Goal: find the thickness of a film with (101) faces at which Ti5AlSb2 (I4/mcm) has a density of states near the Fermi level of 1.069 states/eV per atom, within 0.020 states/eV per atom. We use r2SCAN calculations in VASP. The data set covers 4.6, 6.9, 9.2 and 11.5 Å and no other settings.

The first run, at 4.6 Å, gives 1.336 states/eV per atom.
The first result, from an end setting, was too high. Settings on one side are all that is left. We try 6.9 Å next. The result is 1.146 states/eV per atom.
The last step went the right way but not far enough. The next run is at 9.2 Å, further on. It gives 1.066 states/eV per atom.
This matches the target of 1.069 states/eV per atom within the tolerance. The search stops after three runs.